**Thickness of a film with (111) faces required for a target mean nearest-neighbour distance in Nb (bcc)**

This entry documents a search for the thickness of a film with (111) faces at which Nb (bcc) attains a mean nearest-neighbour distance of 2.69 Å (tolerance 0.01 Å), using PBEsol in SIESTA. The search is restricted to the computed settings, namely 3.8, 6.6, 9.4 and 12.3 Å.

The search begins at 3.8 Å, where the result is 2.56 Å. A value that is too low at the outermost setting leaves only one direction open. This was the outcome of the first run, and the search continued with 6.6 Å, which gave 2.67 Å. The last step moved in the right direction but not far enough. The next run, at 12.3 Å, gives 2.71 Å. With the target enclosed by the runs at 6.6 Å and 12.3 Å, the next calculation is at 9.4 Å, which gives 2.69 Å. As the result falls within the tolerance, the search is complete.